We searched for the biaxial strain in the (001) plane at which the band gap of AlGa2BN4 (P-42m) equals 2.942 eV to within 0.007 eV. All runs used PBE as implemented in SIESTA. Structural relaxation was carried out earlier with a separate method, PBEsol. The accessible settings are restricted to 0, +0.75, +1.5 and +2.25 %.

At 0 %, the first calculation gave 3.025 eV. The search began at an extreme setting. That run gave a value above the target. All remaining candidates therefore lie on one side. The next run, at +0.75 %, gives 2.990 eV. A linear estimate from the last two runs places the target near +1.78 %. We used the nearest available setting, +1.5 %, and obtained 2.955 eV. The last change moved toward the target but fell short. A run further on, at +2.25 %, gave 2.919 eV. No available setting meets the tolerance. The results for +1.5 % and +2.25 %, two adjacent settings, lie on either side of 2.942 eV. The better of these is +1.5 %, giving 2.955 eV. Interpolating linearly between them, the target would be reached at about +1.77 %.

The following table summarizes every run in the sequence in which it was carried out.

```
strain (%)  band gap (eV)
0                   3.025
0.75                2.990
1.5                 2.955
2.25                2.919
```